The Debye temperature as a criterion for choosing among crystals that contain hafnium

Among 11 crystals that contain hafnium, one with a Debye temperature of 461.1 K, within 10.0 K, is wanted. Calculations with MACE-MPA-0 in MACE 0.3.16 treat one candidate at a time.

Earlier calculations give the volume per atom of every candidate. These values are collected in the following table.

```
candidate,structure,volume per atom (Å³)
Ba3ZrHf2O9,P4/mmm,15.06
Zr2HfSiO8,C222,13.08
HfTiN2,P3m1,10.67
La4Zr3HfO14,R-3m,14.57
HfCrCN,P4/mmm,10.35
HfCdO3,R32,13.53
Sc4HfSi2GeO14,Cm,12.84
Sc3ZrHf2FeTe2,Amm2,21.43
ScHfTaO6,P4_2nm,12.38
ZrHfCoP,Pm,16.29
HfMoP2,P-3m1,15.66
```

Among crystals that contain hafnium, a larger volume per atom has in earlier results mostly gone together with a lower Debye temperature. The search draws on this tendency.

A first calculation for La4Zr3HfO14 gives a Debye temperature of 489.8 K.

This is too high, so a crystal with a larger volume per atom comes next. It is HfMoP2, with a volume per atom of 15.66 Å³, and it gives 462.5 K.

The result falls within the tolerance around the target. This crystal is therefore the one looked for, found after two runs.